This part concerns ZrTiN2 (P-6m2). Using PBEsol calculations in VASP 6.6.1, I search for the biaxial strain in the (0001) plane at which its mean nearest-neighbour distance is 2.1938 Å, give or take 0.0020 Å. Runs are possible only at -1.5, -0.75, 0, +0.75 and +1.5 %, so the answer has to come from these settings.

I started at 0 %, which gives 2.1762 Å.
The value so far was too low. Since stretching a crystal usually moves its atoms apart, I moved to +1.5 %, on the side this points to, and obtained 2.1945 Å.
That is close enough to the target of 2.1938 Å, and the search ends here.